**Progress report: biaxial strain in the (0001) plane and the volume per atom of GaInSbAs (R3m)**

For GaInSbAs (R3m), I want to know at which biaxial strain in the (0001) plane the volume per atom equals 31.15 Å³ to within 0.08 Å³. I run the unnamed code with PBE at a series of settings to find out. Runs are possible only at 0, +1.2, +2.4 and +3.6 %, so the answer has to come from these settings.

I started at 0 %, which gives 30.07 Å³.

The value so far was too low. Since stretching a crystal usually gives it more volume, I moved to +2.4 %, on the side this points to, and obtained 31.12 Å³. With that, the target of 31.15 Å³ is met within the tolerance, after two runs in total.